### Finding a crystal with a chosen ionisation energy among films with (100) faces that contain bromine

Among 11 films with (100) faces that contain bromine, I looked for one with an ionisation energy of 6.20 eV, within 0.08 eV. I calculated the ionisation energy with PBE in VASP, one candidate at a time.

Here are the candidates with their band gap, as found in earlier calculations:

| candidate | crystal structure | film | band gap (eV) |
|---|---|---|---|
| NaAg4Br5(100) | C2/m | 6.0 Å | 1.2 |
| Li3AgBrCl3(100) | I4mm | 5.2 Å | 3.2 |
| PbSbBrO2(100) | I4mm | 3.9 Å | 2.6 |
| TiBrCl(100) | P4/nmm | 9.2 Å | 0.3 |
| CdBiS2Br(100) | C2/m | 13.2 Å | 0.8 |
| Mg3Br4F2(100) | I4/mmm | 7.8 Å | 3.9 |
| Cu3I2Br(100) | Imm2 | 6.3 Å | 1.1 |
| Cd3Br4F2(100) | I4/mmm | 16.2 Å | 1.8 |
| Ag3BrCl2(100) | Immm | 8.0 Å | 1.2 |
| BiSb2I2Br(100) | P2_1 | 8.7 Å | 1.2 |
| CsLiBr2(100) | P4/nmm | 10.5 Å | 4.2 |

The choice of candidates follows earlier results for films with (100) faces that contain bromine: there, those whose band gap is larger mostly have an ionisation energy that is higher as well.

1. The first candidate was TiBrCl(100). Its ionisation energy came out as 3.64 eV.
2. The result was below the target, so the next run was Mg3Br4F2(100), with its larger band gap of 3.9 eV. It gave 7.34 eV.
3. The last two results place the target at a band gap of about 2.8 eV on a straight line. Nearest among the remaining crystals is PbSbBrO2(100) (2.6 eV), which gave 5.66 eV.
4. Following a straight line through the last two results leads to a band gap of about 3.0 eV. I ran Li3AgBrCl3(100), the nearest remaining candidate at 3.2 eV, and obtained 6.36 eV.

The search ended with no crystal found. From the rule I followed and the values collected so far, I expected the band gap of the wanted crystal to fall between 2.6 eV and 3.2 eV. No candidate left untried has a band gap in that interval. Of the crystals I did compute, Li3AgBrCl3(100) came closest, with 6.36 eV.